Finding the pressure that gives GaInO3 (C2/m) a target minimum direct gap

The search looks for the pressure that brings the minimum direct gap of GaInO3 (C2/m) to 1.45 eV within 0.01 eV, using PBEsol calculations in VASP. Runs are possible only at 0, 2, 4, 6 and 8 GPa.

At 0 GPa, the first calculation gives 1.39 eV. The first run used an end of the available range and gave a value below the target. Only settings on one side remain, so 4 GPa is run next. It gives 1.50 eV. From a straight line through the last two results, the target lies near 2.2 GPa. At 2 GPa, the closest available setting, the result is 1.45 eV. With this result inside the tolerance, the search for 1.45 eV is complete.